# Finding the right share of O replaced by S for a chosen volume per atom in Al2CO (R3m)

At which share of O replaced by S does the volume per atom of Al2CO (R3m) reach 15.4 Å³, within 0.2 Å³? Calculations with PBEsol in VASP can answer this. Runs were possible at a fixed set of settings only. These were 0, 50, 75 and 100 %.

A first calculation at 50 % gives 14.2 Å³. That is too low. One run does not show which way to go, so we try 75 %. It gives 14.8 Å³. Draw a straight line through the last two points. It reaches the target near 100 %. At 100 %, the nearest option, the result is 15.3 Å³. This is close enough to the target of 15.4 Å³. The search stops after three runs.